# SnO2 (rutile): finding the biaxial strain in the (001) plane that gives a target band gap

To find the biaxial strain in the (001) plane at which SnO2 (rutile) has a band gap of 1.83 eV, within 0.01 eV, a series of G0W0@PBEsol calculations was run in VASP 6.6.1. The crystal structures used here had been relaxed beforehand with PBE. Runs can be performed at -1.5, -1, -0.5 and 0 %, and at no settings in between.

A first calculation at -1.5 % returns 1.95 eV.

The opening run sat at one end of the available settings, and the value it produced was too high. The remaining candidates all lie on one side, so -1 % comes next. Its result is 1.89 eV.

A straight line through the last two runs reaches the target at about -0.50 %. The nearest available setting is -0.5 %, which gives 1.83 eV.

The result lies within the tolerance, and the search is complete after three runs.